Which pressure gives In2CdSe4 (I-42m) a minimum direct gap of 1.61 eV, within 0.01 eV? Each run is a GLLB-SC calculation in GPAW. The calculations used structures previously relaxed with PBE. Only the settings 0, 1.5, 3 and 4.5 GPa are open for runs.

The first run, at 3 GPa, gives 1.57 eV.

Too low. One run does not show which way to go, so a second run is made at 1.5 GPa: 1.61 eV.

That lies close enough to the target of 1.61 eV, and the search stops here after two runs.